# Selecting one of the crystals of space group P321 by its band gap

Among 14 crystals of space group P321, we look for one with a band gap of 3.5 eV ± 0.2 eV. Candidates are calculated one by one with r2SCAN in VASP. The table lists the mean nearest-neighbour distance of each candidate, taken from earlier calculations.

<table>
<tr><th>candidate</th><th>mean nearest-neighbour distance (Å)</th></tr>
<tr><td>AlCl3</td><td>2.336</td></tr>
<tr><td>GeSnO4</td><td>1.815</td></tr>
<tr><td>K3Sb2Cl9</td><td>2.726</td></tr>
<tr><td>SnCO4</td><td>1.611</td></tr>
<tr><td>CaCO3</td><td>1.506</td></tr>
<tr><td>TiSiO4</td><td>1.694</td></tr>
<tr><td>LiAu2F6</td><td>1.992</td></tr>
<tr><td>TiGeO4</td><td>1.768</td></tr>
<tr><td>Si3SnC2</td><td>1.923</td></tr>
<tr><td>LiCu2F6</td><td>1.875</td></tr>
<tr><td>Na2LiF6</td><td>2.092</td></tr>
<tr><td>ZrTiO2</td><td>2.103</td></tr>
<tr><td>ZrSiO4</td><td>1.755</td></tr>
<tr><td>Si3Sn2C</td><td>2.080</td></tr>
</table>

Among crystals of space group P321, a larger mean nearest-neighbour distance has mostly gone with a smaller band gap in earlier results, and the search uses this.

The first calculation, for K3Sb2Cl9, gives a band gap of 2.7 eV. Since the value falls short of the target, we pick AlCl3, with a smaller mean nearest-neighbour distance of 2.336 Å. Its result is 3.4 eV. The result meets the target, so this crystal ends the search.